## Finding a wanted mean nearest-neighbour distance among crystals that contain gold

My question here is which of 12 crystals that contain gold reaches a mean nearest-neighbour distance of 2.19 Å, with a tolerance of 0.03 Å. I answered it by calculating candidates one after another with PBEsol in VASP. The table below gives the mean atomic mass of every candidate, which was known before the search began.

| candidate | mean atomic mass (u) |
|---|---|
| InNiAu2 (Pmmm) | 141.9 |
| Cu2AuSn (Ama2) | 110.7 |
| CoAgAu4Sn6 (P3m1) | 138.9 |
| Al5CuAu4 (P-6m2) | 98.6 |
| Au4BrN (P-43m) | 147.0 |
| Ag2Au (Cmcm) | 137.6 |
| Ag3Au5 (I4/mmm) | 163.6 |
| Au3Ir2 (Immm) | 195.1 |
| AlAuS2 (P6_3/mmc) | 72.0 |
| YAuO3 (R32) | 66.8 |
| CoAuSe2 (Amm2) | 103.5 |
| KAuO2 (Cmcm) | 67.0 |

To choose among the candidates, I rely on a trend seen in earlier results for crystals that contain gold: where the mean atomic mass is higher, the mean nearest-neighbour distance is mostly larger as well.

The first candidate is Au3Ir2, with a mean nearest-neighbour distance of 2.72 Å. The result is above the target. Moving to a lower mean atomic mass, I took Cu2AuSn, at 110.7 u, which gives 2.62 Å. Since the value exceeds the target, the next candidate should have a lower mean atomic mass. I chose YAuO3 (66.8 u) and obtained 2.18 Å. This is the crystal I was looking for, so the search ends here, after three runs.